**Si3GeO8 (C2/m): biaxial strain in the (100) plane required for a given minimum direct gap**

We look for the biaxial strain in the (100) plane at which Si3GeO8 (C2/m) has a minimum direct gap of 3.156 eV, within 0.060 eV. The runs use PBE in GPAW. The set of settings for which results can be obtained is limited to -3, -1.5, 0, +1.5 and +3 %.

First run: 0 %, result 3.554 eV. Too high, direction unknown. Second run at -1.5 %: 3.875 eV. From the last two runs, a straight line puts the target near +1.9 %. Taking the closest setting, +1.5 %, gives 3.263 eV. Not yet far enough. Continuing to +3 % yields 2.976 eV. No setting meets the tolerance. The target 3.156 eV lies between the results for +1.5 % and +3 %, which are neighbours, but neither result is close enough. The closest is +1.5 %, with 3.263 eV. A straight line between the two results reaches the target at about +2.1 %.